Finding the biaxial strain in the (001) plane that gives MgO (rock salt) a chosen density

My aim was to find the biaxial strain in the (001) plane for which the density of MgO (rock salt) comes to 3.601 g/cm³ with an accuracy of 0.008 g/cm³. I did this with PBEsol in the unnamed plane-wave code. Runs were possible only at -0.8, 0, +0.8 and +1.6 %, so I had to choose from these values.

My first run, at -0.8 %, gave 3.616 g/cm³. Because stretching a crystal usually lowers its density, and my value was too high, I tried +0.8 % next and obtained 3.537 g/cm³. One of the runs at -0.8 % and +0.8 % was above the target and the other below, so I chose 0 % between them and got 3.576 g/cm³. My search ended without a suitable setting. The target of 3.601 g/cm³ falls between the results of -0.8 % and 0 %, and since these are neighbours, there is nothing in between to try. The closest result is 3.616 g/cm³, for -0.8 %. Interpolating linearly, I would expect the target at about -0.50 %.